# Sr2MnO3 (C2/c): in-plane stress as a function of biaxial strain in the (001) plane

The aim was to find the biaxial strain in the (001) plane at which the in-plane stress of Sr2MnO3 (C2/c) reached -2.293 GPa, within 0.200 GPa. This was determined by calculations with rigid-ion Morse in LAMMPS. The calculations were restricted to -2, -1, +1 and +2 %, and no other settings were available.

The search began at +2 %, where the result was 1.859 GPa. The current value was too high, and because more stretching needs more tensile stress, the search turned to the side this implied. At +1 % the result was 0.974 GPa. The last two results, joined by a straight line, pointed to roughly -2.7 %. Since -2 % was the nearest available setting, the run was made there, giving -2.231 GPa. This met the target of -2.293 GPa within the tolerance, and no further runs were made.